We seek the volume per atom at which Ni (bcc) has a pressure of −15.8 GPa, to within 2.0 GPa. The answer comes from revPBE calculations run in the unnamed plane-wave code. Calculations are available only at 10.262, 10.708, 11.6 and 12.493 Å³.

The search begins at 11.6 Å³, which yields −6.5 GPa. So far the value is too high. The relevant fact is that a smaller volume means a higher pressure. Accordingly, 12.493 Å³ is tried next. Its result is −15.6 GPa. With this value the target is reached within the tolerance. The search is complete.